For Si4GeSn3 (P3m1), the question is which biaxial strain in the (0001) plane brings the strain normal to the plane to -0.672 %, within 0.070 %. This is answered by calculations with PBEsol in VASP 6.6.1. Runs are limited to -1.6, -0.8, +0.8 and +1.6 %, and no intermediate settings are available.

The initial calculation at -1.6 % yields 0.719 %.

Physically, a crystal that is stretched in a plane usually gets thinner across it. As the value so far is too high, the next run was made with -0.8 %, which yields 0.349 %.

The last two results define a straight line that meets the target at about +1.41 %. At +1.6 %, the nearest setting available, the value is -0.654 %.

The result is within the tolerance of the target value, so no further runs are needed.